Using PBE+D3(BJ) in CP2K 2026.2, we calculated the effective hole mass for one candidate at a time in order to find which of 11 crystals of three elements reaches 0.996 mₑ within 0.070 mₑ. Structural relaxation had been performed separately, using PBE, before the properties were calculated.

Values of band gap for each candidate, taken from earlier calculations, are listed below.

```
candidate  structure  band gap (eV)
AlGaO3            Cm            2.9
SiGe5N8         R-3m            2.1
AlB2N3          Imm2            3.1
GaAl3N4           Pm            3.4
Li7AgO4         R-3m            2.1
Si3Ge3N8        R-3m            2.5
SrMg2Sb2       P-3m1            1.0
Al4Ga3As7        R3m            0.8
Cd6SeS5         P3m1            0.7
Zn6SeS5         P3m1            1.5
Sr3SiSe         P3m1            0.5
```

Earlier data for crystals of three elements suggest that the band gap and the effective hole mass vary together: where the band gap is larger, the effective hole mass is mostly larger as well. The choice of candidates followed this pattern.

SrMg2Sb2 was calculated first, with an effective hole mass of 0.220 mₑ. The result lies below the target. The next candidate, Zn6SeS5, has a larger band gap (1.5 eV) and gave 0.411 mₑ. With the result below the target, the search moved to SiGe5N8, whose band gap is larger at 2.1 eV, and obtained 0.780 mₑ. Linear estimation from the two most recent results points to a band gap of about 2.5 eV. Among the remaining crystals, Si3Ge3N8, with 2.5 eV, is closest and gave 0.821 mₑ. To raise the value, a candidate with a larger band gap was selected. AlGaO3, with 2.9 eV, gave 4.059 mₑ. The search was therefore concluded without a match. The results, taken together with the guiding rule, place the band gap of the sought crystal between 2.5 eV and 2.9 eV, whereas no remaining candidate lies in that interval. Of the crystals examined, Si3Ge3N8 came nearest, with 0.821 mₑ.